Calculations with PET-OMAD-S in UPET are run on one candidate at a time to find which of 11 crystals that contain molybdenum has a formation energy of −0.47 eV/atom, within 0.03 eV/atom.

The volume per atom of each candidate, from earlier calculations, is listed below.

| candidate | structure | volume per atom (Å³) |
|---|---|---|
| W5Mo | Cmmm | 15.649 |
| V2WMoSi8 | Cmm2 | 12.941 |
| TiMo3C4 | C2/m | 10.071 |
| MoAsP | Cmc2_1 | 15.458 |
| ScNbVMo | Pm | 16.386 |
| WMoSi4 | P2 | 13.263 |
| W2MoSn6 | C222 | 19.097 |
| Ru6WMo | P-6m2 | 13.812 |
| TiMo2Si6 | C222 | 13.374 |
| TiTaMo2 | P4/mmm | 15.836 |
| TaWMoP3 | P-6m2 | 14.556 |

In crystals that contain molybdenum, as earlier results show, a higher formation energy mostly accompanies a larger volume per atom. The search uses this as a guide. A first calculation, for ScNbVMo, gives 0.13 eV/atom. The last result is too high, so a crystal with a smaller volume per atom comes next: V2WMoSi8, at 12.941 Å³. It gives −0.54 eV/atom. A straight line through the last two results puts the target at a volume per atom of about 13.301 Å³. Of those left, WMoSi4 comes nearest (13.263 Å³) and gives −0.48 eV/atom. The search ends with this crystal, which meets the target after three runs.